A target elastic constant C12 among crystals that contain antimony

Among 14 crystals that contain antimony, we search for one whose elastic constant C12 is 39.79 GPa within 5.00 GPa. The candidates are calculated one by one with MACE-MPA-0, using MACE. The table below gives the mean nearest-neighbour distance for each candidate, taken from earlier calculations.

| candidate | structure | mean nearest-neighbour distance (Å) |
|---|---|---|
| InBiSbAs | R3m | 2.984 |
| HfCdSb2 | P3m1 | 2.859 |
| AlIn3SbN3 | R3m | 2.121 |
| Ba2NbSbO6 | P4/mmm | 2.254 |
| ScSbO4 | I4_1/amd | 1.938 |
| TaSi2SbO8 | I-4m2 | 1.747 |
| PbSb2O6 | P-31m | 2.088 |
| In3Pd8Sb | P-6m2 | 2.718 |
| Ca3Li3SbAsP | P-6 | 2.852 |
| Ga4InSb5 | I-4 | 2.704 |
| AlIn4Sb2As3 | R3m | 2.686 |
| B6Sb | R-3m | 1.837 |
| In5SbAs4 | I-4m2 | 2.707 |
| TaFeSb | half-Heusler | 2.557 |

In crystals that contain antimony, as earlier results show, the elastic constant C12 mostly decreases as the mean nearest-neighbour distance becomes larger. This served as our guide in the search. The first candidate is Ba2NbSbO6, and its elastic constant C12 comes out as 61.22 GPa. The result is above the target. We therefore pick TaFeSb, whose mean nearest-neighbour distance is larger at 2.557 Å, and obtain 163.33 GPa. With TaFeSb the value went the wrong way, contrary to the rule of thumb. This shows that the mean nearest-neighbour distance alone does not decide the result, and the search goes on. Since the value is too high, the next choice is InBiSbAs, with a larger mean nearest-neighbour distance of 2.984 Å. Its result is 30.06 GPa. The next candidate is chosen with a straight line through the last two results, which meets the target at a mean nearest-neighbour distance of about 2.953 Å. This is closest to HfCdSb2 (2.859 Å), which gives 40.33 GPa. This is within the tolerance of the target value, so this crystal is the one we wanted and no further candidates need to be checked.